Matching a target uniaxial stress of Co4CuRu (C2/m) through adjustment of the strain along [100] under uniaxial stress

For Co4CuRu (C2/m), the strain along [100] under uniaxial stress is to be found at which the uniaxial stress equals 6.464 GPa within 0.700 GPa. To this end, a series of calculations is performed in MACE with MACE-MPA-0. Runs were possible at -2.4, -1.2, +1.2 and +2.4 % only, and the discussion below is confined to these settings.

The first calculation, at −1.2 %, gives −3.548 GPa.

At +2.4 %, the calculation gives 6.303 GPa. This setting was selected because the preceding value was too low and because more stretching needs more tensile stress.

This lies within the tolerance, and the search therefore ends after two runs.